Selecting from crystals of space group P-3m1 by band gap

Which of 12 crystals of space group P-3m1 has a band gap of 3.4 eV within 0.2 eV? Band gap is calculated one candidate at a time with HSE06 in VASP 6.6.1. Structures were relaxed beforehand with PBE. The candidates with their known mean atomic mass:

\begin{tabular}{lr}
\hline
candidate & mean atomic mass (u) \\
\hline
YSc2BiO6 & 48 \\
Ca2NCl & 32 \\
Cs2GaAgCl6 & 66 \\
ScInN2 & 47 \\
Cr2TeSe & 78 \\
LuF3 & 58 \\
Cd2PbSe3 & 111 \\
Ba3CaMn4O12 & 43 \\
Pb3Bi2 & 208 \\
K3LiCr2O8 & 25 \\
Ca2PbF6 & 45 \\
ZrTi2Pb3O9 & 64 \\
\hline
\end{tabular}

In earlier results for crystals of space group P-3m1, mean atomic masses and band gaps mostly move in opposite directions: a higher mean atomic mass usually means a smaller band gap. This guides the choice.

Candidate 1 is Ba3CaMn4O12, with a band gap of 2.2 eV. Below the target, so a lower mean atomic mass is tried next. K3LiCr2O8, at 25 u, gives 4.2 eV. A straight line through the last two results gives a mean atomic mass of about 32 u. The nearest candidate left, Ca2NCl with 32 u, gives 3.3 eV. This crystal is the one looked for, and the search ends here.